### Finding a crystal with a chosen band gap among crystals of space group C2 that contain oxygen

Target: a band gap of 0.86 eV, within 0.20 eV. Candidates: 11 crystals of space group C2 that contain oxygen. I calculate them one by one with PBE, in the unnamed plane-wave code. Known mean atomic mass for all candidates:

<table>
<tr><th>candidate</th><th>mean atomic mass (u)</th></tr>
<tr><td>GaIn15O24</td><td>54.40</td></tr>
<tr><td>TiSn2O6</td><td>42.36</td></tr>
<tr><td>Hg2O</td><td>139.06</td></tr>
<tr><td>Zn2Cd3O5</td><td>54.80</td></tr>
<tr><td>CdHg2O3</td><td>93.60</td></tr>
<tr><td>Hf2SiO6</td><td>53.45</td></tr>
<tr><td>HfO2</td><td>70.16</td></tr>
<tr><td>HfSi2O6</td><td>36.74</td></tr>
<tr><td>ZrSi3O8</td><td>25.29</td></tr>
<tr><td>Si2GeO6</td><td>24.98</td></tr>
<tr><td>Ba2V3Tl5O12</td><td>74.61</td></tr>
</table>

Previous results for crystals of space group C2 that contain oxygen link mean atomic mass and band gap. Those with a higher mean atomic mass mostly have a smaller band gap, and I choose on that basis.

I start with Hf2SiO6. Its band gap comes out at 4.61 eV. That is above the target. Next is CdHg2O3, with a higher mean atomic mass of 93.60 u. Result: 0.87 eV. That is the crystal sought. I needed two runs to find it.